Using PET-OMat-S in UPET, we vary the biaxial strain in the (001) plane for Ca2Ge (antifluorite) until its density comes to 2.515 g/cm³, within 0.010 g/cm³. Runs are possible only at the following settings: 0, +1.5, +3 and +4.5 %.

The search begins with a run at 0 %, which gives 2.708 g/cm³. So far the result is too high, and stretching a crystal usually lowers its density. That points to +1.5 % as the next setting. It gives 2.641 g/cm³. A linear estimate from the last two runs puts the target near +4.3 %. We run at +4.5 %, the closest setting available, and get 2.509 g/cm³. That is within the tolerance, which ends the search after three runs.